### GaAlAs2 (P-4m2): density as controlled by share of As replaced by Sb

Target: a density of 4.701 g/cm³ ± 0.020 g/cm³ for GaAlAs2 (P-4m2). The setting varied is share of As replaced by Sb, and each run is a PBE calculation in GPAW. The available settings are limited to 0, 25, 50, 75 and 100 %.

A first calculation at 25 % returns 4.441 g/cm³. This is too low, and a single run does not show which direction to take, so a second run is made at 50 %. It gives 4.558 g/cm³.

From a linear estimate the target should lie at roughly 81 %. The run is made at 75 %, the closest available setting, and returns 4.643 g/cm³. A straight line through the last two runs reaches the target at about 92 %. The nearest available setting is 100 %, which gives 4.710 g/cm³. This is within the tolerance of the target, so the search ends here.